Calculations with GFN1-xTB in tblite are used to identify the biaxial strain in the (0001) plane that brings the mean nearest-neighbour distance of Al3AsP2 (P3m1) to 2.365 Å, within 0.001 Å. Only the settings -2.4, -1.6, -0.8 and 0 % are accessible to calculation.

The starting point is 0 %, which gives 2.389 Å.

It is known that stretching a crystal usually moves its atoms apart. As the value at this stage is too high, the search proceeds to −1.6 %, which gives 2.373 Å.

A linear estimate based on the last two results places the target near −2.40 %. The run is therefore made at −2.4 %, the closest available setting, and yields 2.365 Å.

This value lies within the tolerance, and the search concludes.